# A chosen elastic constant C13 sought among crystals of four elements

Sought among 13 crystals of four elements: an elastic constant C13 of 101.6 GPa, within 4.0 GPa. Candidates are calculated one at a time with PBE in the unnamed plane-wave code. Below are the formation energies of all candidates, as calculated earlier.

```
candidate   structure  formation energy (eV/atom)
HfSi2SnO8       I-4m2                     -2.5879
Cd3HgSeS3        P3m1                     -0.5182
GaInAs2N4        P3m1                      0.4644
ScNbInC        P6_3mc                     -0.5892
HfNb3C2N2       P-6m2                     -0.9611
Sr2GaSbO6      P4/mmm                     -2.1324
Y2ScGaN4       I4/mmm                     -1.1532
RbCa2AsSe       I-4m2                     -1.0495
Zn2Hg2SeS3       P3m1                     -0.4284
K2RuMoO6       P4/mmm                     -1.6403
TiSnPb2O6        P4mm                     -1.8296
TiZnCO            R3m                     -0.7899
ZrHfNbN3         P3m1                     -1.4522
```

Among crystals of four elements, those with a higher formation energy have mostly had a lower elastic constant C13 in earlier results, which guides the search.

1. Starting with ZrHfNbN3: elastic constant C13 194.3 GPa.
2. The value is above the target, so the next candidate has a higher formation energy. This is GaInAs2N4 (0.4644 eV/atom), which gives 63.0 GPa.
3. Linear estimate: formation energy of about -0.0990 eV/atom. Closest remaining candidate Zn2Hg2SeS3 (-0.4284 eV/atom) gives 36.8 GPa.
4. The result for Zn2Hg2SeS3 runs against the rule of thumb, showing that more than formation energy matters. The search continues. Since the result falls short, the next pick has a lower formation energy: RbCa2AsSe at -1.0495 eV/atom, yielding 17.1 GPa.
5. For RbCa2AsSe the value went the wrong way, so formation energy is not the only factor. Continuing. Since the result falls short, the next pick has a lower formation energy: Y2ScGaN4 at -1.1532 eV/atom, yielding 102.0 GPa.

Match found after five runs: this crystal meets 101.6 GPa within tolerance.